Goal: find the strain along [001] under uniaxial stress at which the uniaxial stress of NaZn2Ge2 (I4/mmm) reaches -1.05 GPa, within 0.20 GPa. We run PBE+D3(BJ) calculations in CP2K. The only settings we can calculate are -2, -1, +1 and +2 %.

We begin with +2 %, which yields 2.03 GPa. So far the value is too high, and more stretching needs more tensile stress. This points to -1 % as the next setting. It gives -1.15 GPa. This is within the tolerance, so the search stops here. For exactly -1.05 GPa, interpolation between runs suggests about -0.91 %.